**Selection from crystals of space group I-42d on the basis of static permittivity**

This memo sets out a search among 10 crystals of space group I-42d for a static permittivity of 10.12 within 0.10, calculating one candidate at a time with r2SCAN in the unnamed plane-wave code.

The table below lists the minimum direct gap of every candidate, as obtained in earlier calculations.

```
candidate	minimum direct gap (eV)
Si2GeN4	4.0
AgGaS2	1.6
ZnSiAs2	1.4
LiBS2	2.8
LiInSe2	2.1
LiInS2	2.7
AlAgS2	2.5
AlCuTe2	1.7
AlCuSe2	1.5
LiAlSe2	3.5
```

For crystals of space group I-42d, previous results indicate that the static permittivity is mostly lower where the minimum direct gap is larger. The choice of the next candidate follows this trend. LiBS2 was calculated first and gives 7.51. This is below the target, so a crystal with a smaller minimum direct gap was chosen next: ZnSiAs2, whose minimum direct gap is 1.4 eV. It gives 12.62. From the last two results, a linear estimate puts the target at a minimum direct gap of roughly 2.1 eV. Among those left, LiInSe2 is nearest with 2.1 eV. It yielded 8.27. The last two results, joined by a straight line, point to a minimum direct gap of about 1.8 eV. AlCuTe2, with 1.7 eV, is the closest remaining candidate and gives 10.13. This is the crystal sought, and the search ends after four runs.